The pressure required for CaAl2SnO6 (R32) to have a lattice parameter a of 5.1058 Å, within a tolerance of 0.0050 Å, is found through a series of r2SCAN calculations in VASP 6.6.1. Runs can be carried out at 0, 5, 10 and 15 GPa, and at no other setting.

At 0 GPa, the initial run gives 5.2017 Å. It is known that pressure usually shortens the lattice parameters. As the result so far is too high, the search moves to 10 GPa, where the value is 5.1329 Å. By a linear estimate through the last two points, the target lies at about 13.9 GPa. The next run therefore uses 15 GPa and gives 5.1033 Å. This is within the tolerance, and the search ends after three runs.

The following table gives all runs in the order in which they were carried out.

```
pressure (GPa)   a (Å)
0               5.2017
10              5.1329
15              5.1033
```